Target minimum direct gap of KCd4P3 (R-3m): scan over biaxial strain in the (0001) plane

This search looked for the biaxial strain in the (0001) plane at which KCd4P3 (R-3m) had a minimum direct gap of 0.200 eV, within 0.030 eV. All runs used HSEsol in the unnamed plane-wave code. Structural relaxation had been carried out earlier with PBEsol, and the relaxed structures were used as given. Runs could be carried out only at -3, -1.5, 0, +1.5 and +3 %.

Starting at 0 %, the calculation returned 0.535 eV. Because the value was too high and one run could not tell the direction, the next run was placed at −1.5 %. It gave 0.653 eV. Drawing a straight line through the last two results gave about +4.3 % for the target. The run at +3 %, the nearest possible setting, gave 0.190 eV. The value fell within the tolerance around the target of 0.200 eV, which ended the search.

For reference, the runs described above are given below in the order in which they were performed.

```
strain (%)  minimum direct gap (eV)
0                             0.535
−1.5                          0.653
3                             0.190
```